The task is to identify, among 13 crystals that contain arsenic, a crystal whose band gap equals 0.43 eV within 0.06 eV. Calculations are performed with rev-vdW-DF2 in VASP for one candidate at a time. Before these calculations, the crystal structures had been relaxed with PBE+D3(BJ). The following table lists the mean atomic mass of each candidate, which is already known.

```
candidate   structure  mean atomic mass (u)
PdAs2          I4/mmm                    85
TiAsCl           P3m1                    53
ZnCdAs2S6          C2                    52
TaAsI            P3m1                   128
As2Se3           Pnma                    77
VBiAs2Cl2       P-6m2                    80
TaBiAs2Cl2      P-6m2                   102
TaSbAs2I2       P-6m2                   118
TaGaAs2Br2         Pm                    93
GeAsSe           Pnna                    76
NbBiAs2Cl2      P-6m2                    87
MoAsBr            R3m                    84
ZnCdAsPS6          P1                    48
```

Earlier results for crystals that contain arsenic show that those with a higher mean atomic mass mostly have a smaller band gap, and this guides the choice of the next candidate.

The first candidate is TaSbAs2I2, for which the band gap comes out as 0.00 eV. The result is below the target, so we continue with TaBiAs2Cl2, a candidate with a lower mean atomic mass (102 u), and obtain 0.00 eV. Since the result lies below the target, we turn to a crystal with a lower mean atomic mass, namely PdAs2 at 85 u. It gives 0.00 eV. To raise the value toward the target, a crystal with a lower mean atomic mass is chosen next: GeAsSe, at 76 u, which gives 1.22 eV. To bring the value down toward the target, a crystal with a higher mean atomic mass is chosen next: MoAsBr, at 84 u, which gives 0.40 eV. That agrees with the target of 0.43 eV closely enough, so this is the crystal in question, and the search stops.